**Crystals that contain nitrogen: locating a target minimum direct gap**

Which of 10 crystals that contain nitrogen has a minimum direct gap of 1.403 eV, within 0.100 eV? Candidates are calculated one after another with PW91 in FLEUR. The crystal structures had been relaxed with r2SCAN before these calculations.

The table lists the candidates with their known mean atomic masses.

```
candidate        mean atomic mass (u)
AlN (P6_3/mmc)                   20.5
NbAgN2 (R-3m)                    57.2
Sc5In2N7 (C2/m)                  39.5
Ga3AlN4 (P3m1)                   36.5
Sc2AlN3 (Immm)                   26.5
AlBN2 (R3m)                      16.5
RbNbN2 (R-3m)                    51.6
NaNbN2 (R-3m)                    36.0
Ga3InN4 (P3m1)                   47.5
LiNbN2 (R-3m)                    32.0
```

Among crystals that contain nitrogen, a higher mean atomic mass has mostly gone with a smaller minimum direct gap in earlier results, and the search uses this to choose.

The search opens with AlN, whose minimum direct gap comes out as 3.520 eV. Since the result exceeds the target, Ga3InN4 follows, its mean atomic mass being higher at 47.5 u. The result is 0.739 eV. A straight line through the last two results puts the target at a mean atomic mass of about 41.1 u. Of the remaining candidates, Sc5In2N7 comes nearest (39.5 u) and gives 0.916 eV. Since the result falls short of the target, LiNbN2 follows, its mean atomic mass being lower at 32.0 u. The result is 1.391 eV. The search ends here, since this crystal meets the target of 1.403 eV.